The aim is to set the pressure so that Ag (fcc) reaches a Fermi velocity of 14.825 ×10⁵ m/s, to within 0.030 ×10⁵ m/s. Calculations with PBE in GPAW 26.7.0 are used for this. The calculations used structures already relaxed with a different method, PBEsol. The available settings are 0, 5, 10, 15 and 20 GPa. No others can be run.

The first run is at 5 GPa. It gives 14.524 ×10⁵ m/s.

That is too low. One run cannot show which way to go, so we try a second setting, at 15 GPa. It gives 14.809 ×10⁵ m/s. The target is met, so the search finishes.